This search targets a band gap of 2.28 eV (within 0.10 eV) among 15 crystals that contain germanium. I calculate candidates one by one with PBE+D3(BJ) in GPAW 26.7.0. The geometries come from an earlier relaxation with PBEsol, not from the method used for the properties. Each candidate's mean atomic mass is known in advance, as listed in the following table.

```
candidate	structure	mean atomic mass (u)
Ge2SiN4	Cc	32.8
Si2GeC	Pmn2_1	35.2
ZnGeAs2	I-42d	72.0
Zn2SiGeN4	P2_1	35.9
SiGeSn2O8	P1	38.8
BeGeSb2	P3m1	81.3
Si2GeN4	P2_1/m	26.4
SiGe2Pb	R3m	95.1
Si3Ge3N8	P-6	29.6
Zn4Si2GeSnO12	R3	35.1
BeGeBi2	P3m1	124.9
Cs2HgGeCl6	Amm2	75.2
Si3Ge5Sn2	C2	68.5
BeGeAs2	P3m1	57.9
MgZnGeSnO6	R3	37.7
```

I guide the selection by a trend seen in earlier results for crystals that contain germanium: a higher mean atomic mass mostly comes with a smaller band gap. I start with BeGeAs2, whose band gap comes out as 0.00 eV. The value lies below the target, so I select Si2GeN4, with a lower mean atomic mass of 26.4 u. I find 3.73 eV. The last two results, joined by a straight line, place the target at a mean atomic mass of roughly 38.6 u. I take SiGeSn2O8, whose mean atomic mass of 38.8 u is closest, and obtain 2.28 eV. This crystal is the one sought, as its value is close enough to 2.28 eV to meet the tolerance.